Screening sheets that contain calcium by electron affinity

Among 13 sheets that contain calcium, one with an electron affinity of 4.65 eV is sought, within 0.09 eV. The electron affinity comes from PBE+D3(BJ) runs in GPAW, one candidate after the other.

From earlier calculations, the band gap is known for every candidate:

```
candidate                           form  band gap (eV)
CaBiS2F                     single layer            0.7
CaAsTe3                         2 layers            0.8
CaHBr                       single layer            4.2
CaCdCl4                     single layer            4.1
CaPb3I8                     single layer            2.8
CaCdH4O4                        3 layers            2.7
CaCl2      parallel, Cl over a deeper Cl            5.5
CaCdBr4                         2 layers            3.2
CaZnCl4                     single layer            4.2
CaMg2Cl6                        2 layers            5.4
CaMg2I6                         2 layers            3.6
CaHgCl4                     single layer            2.8
CaMgCl4                         2 layers            5.3
```

In earlier results for sheets that contain calcium, band gap and electron affinity mostly move in opposite directions. A candidate with a larger band gap is therefore expected to have a smaller electron affinity. The search starts with CaCdCl4, which gives 3.91 eV. Too low. Next comes CaPb3I8, with a smaller band gap of 2.8 eV. Result: 3.57 eV. The result of CaPb3I8 is further from the target, not closer. So more than the band gap is at work. The search goes on. Since the value is too low, CaAsTe3 is tried next for its smaller band gap of 0.8 eV. It gives 4.71 eV. The result lies within the tolerance, so this is the crystal being sought.